**Choosing the biaxial strain in the (010) plane for a set minimum direct gap in AlPO4 (P2_1)**

The question is which biaxial strain in the (010) plane brings the minimum direct gap of AlPO4 (P2_1) to 5.47 eV within 0.01 eV. It is answered by runs with PBE+D4 in VASP 6.6.1. All calculations start from structures relaxed with PBE. The available settings are limited to -3, -1.5, 0, +1.5 and +3 %.

The search begins at +3 %, which gives 5.36 eV. The first run used an end setting. Its result is too low. So the remaining candidates all lie on one side. The run at +1.5 % comes next. It yields 5.41 eV. Joined by a straight line, the last two runs reach the target at about -0.3 %. So the next run is at 0 %, the nearest setting available. It gives 5.47 eV. This matches the target of 5.47 eV within the tolerance. The search stops here.